### Adjusting the pressure to obtain a chosen lattice parameter a for SnAs (rock salt)

The aim of this part is to find the pressure at which the lattice parameter a of SnAs (rock salt) reaches 5.6790 Å, to within 0.0050 Å, using WC calculations in GPAW. Only the settings 0, 1.5, 3 and 4.5 GPa were available for the runs.

A first run was made at 0 GPa and gave 5.7171 Å.

It is known that pressure usually shortens the lattice parameters. As the current value was too high, this pointed towards 3 GPa, and that run returned 5.6465 Å.

A straight line through the last two runs reaches the target at about 1.6 GPa, so the next run was made at the nearest available setting, 1.5 GPa, which gives 5.6802 Å.

With 5.6802 Å at 1.5 GPa, the target of 5.6790 Å is met, and the search was completed in three runs.

The table below lists all of the runs described above, in the order in which they were carried out.

```
pressure (GPa)   a (Å)
0               5.7171
3               5.6465
1.5             5.6802
```